The target is a maximum zone-centre phonon frequency without LO shift of 393.1 cm⁻¹ for Al3SbAs2 (P3m1), within 1.0 cm⁻¹, and the variable to adjust is the biaxial strain in the (11-20) plane. Each run was a calculation with PET-OMat-S+D3(BJ) in UPET. In practice, runs were possible at the following settings and no others: -4.5, -3, -1.5 and 0 %.

A first run was made at 0 %, and the result is 370.8 cm⁻¹. The first run used the setting at one end of the available range, and the value it gave was too low. This meant that only the settings on one side of it were left to try, so the next run used −1.5 %, which gave 382.1 cm⁻¹.

The last two runs, joined by a straight line, point to about −3.0 %. At −3 %, the closest setting to that, the value is 390.4 cm⁻¹. The change was in the right direction but too small, so a run was made further along at −4.5 %, giving 396.3 cm⁻¹. Although 393.1 cm⁻¹ falls between the results for the adjacent settings −4.5 % and −3 %, neither result is within the tolerance, so no suitable setting was found. The best available is −3 %, which gives 390.4 cm⁻¹. A linear estimate between the two places the target at about −3.7 %.